Which of these 13 crystals of space group I-4 comes to a Debye temperature of 170.67 K, within 10.00 K? Each is calculated in turn with LDA using SIESTA 5.4.2. For each candidate, the mean nearest-neighbour distance is already known from previous calculations:

```
candidate   mean nearest-neighbour distance (Å)
MgCd2HgTe4                                 2.78
GaInAg2Te4                                 2.67
Zn2SiSnP4                                  2.31
Na2SbPN4                                   1.88
BaSrW2O8                                   1.92
Mg2SiGeAs4                                 2.43
ZnAlCdAgS4                                 2.32
LiAl2AgTe4                                 2.64
LiAl2AgSe4                                 2.43
NaGa2AgSe4                                 2.47
Zn2GeSnAs4                                 2.46
SrMo2PbO8                                  1.91
Ca2WMoO8                                   1.89
```

Within crystals of space group I-4, earlier results link a larger mean nearest-neighbour distance to a lower Debye temperature in most cases. This points the search to the next candidate.

First comes BaSrW2O8, whose Debye temperature is 288.97 K. The result is above the target. We turn to Zn2SiSnP4, whose mean nearest-neighbour distance is larger at 2.31 Å, and obtain 416.90 K. For Zn2SiSnP4 the value went the wrong way, although the rule of thumb suggested otherwise. The mean nearest-neighbour distance alone does not decide the outcome. To lower the result, we choose MgCd2HgTe4, whose mean nearest-neighbour distance of 2.78 Å is larger. The calculation gives 152.27 K. Based on a straight line through the last two values, the target lies at a mean nearest-neighbour distance of approximately 2.75 Å. The closest candidate not yet calculated is GaInAg2Te4, at 2.67 Å, and its result is 176.71 K. Its value matches the target of 170.67 K within the tolerance, so this is the crystal the search looked for.